### Selecting a crystal with a target longitudinal speed of sound from crystals that contain indium

Calculations with r2SCAN in the unnamed plane-wave code are used to search 11 crystals that contain indium for one whose longitudinal speed of sound comes to 4.99 km/s, allowing a deviation of 0.07 km/s, with one candidate calculated at a time.

The table below lists the candidates together with their mean atomic mass, which is already known.

| candidate | mean atomic mass (u) |
|---|---|
| InCuO2 (R-3m) | 52.6 |
| InN (zinc blende) | 64.4 |
| In2Ru (Fddd) | 110.2 |
| AlGa2In3As3P3 (P31m) | 69.0 |
| In2CuAsSe2 (I-4m2) | 87.7 |
| InCuO2 (P6_3/mmc) | 52.6 |
| AlGa2InO6 (R3) | 37.7 |
| ZnIn2 (fluorite) | 98.3 |
| La3InN (Pm-3m) | 109.1 |
| In6Sb3AsP2 (Pmm2) | 99.3 |
| GaIn5N6 (Pmm2) | 60.7 |

Earlier results for crystals that contain indium show that those with a higher mean atomic mass mostly have a lower longitudinal speed of sound, and this trend guides the choice of candidates.

The first crystal calculated is InCuO2 (R-3m), which gives 5.50 km/s. The result is too high, so a candidate with a higher mean atomic mass is needed, and InN, at 64.4 u, gives 5.57 km/s. Against the rule of thumb, InN takes the value further from the target, so the mean atomic mass evidently does not decide the outcome on its own. The search goes on from here. With the value too high, the next choice is AlGa2In3As3P3, which has a higher mean atomic mass of 69.0 u and gives 5.02 km/s. This crystal is therefore the one that was sought, and the search ends here.